For AlCo (P2_13), the biaxial strain in the (111) plane is sought at which the density of states near the Fermi level equals 0.89 states/eV per atom within a tolerance of 0.01 states/eV per atom. The calculations use PBEsol in GPAW. At settings other than 0, +1.5, +3 and +4.5 %, no runs could be done.

The calculation at 0 % serves as a starting point and gives 0.79 states/eV per atom. The first run was made at one end of the available range of settings, and its value was too low. Only settings on one side therefore remain, and the next run, at +3 %, gives 0.89 states/eV per atom. With this value the tolerance is met, and the search is complete.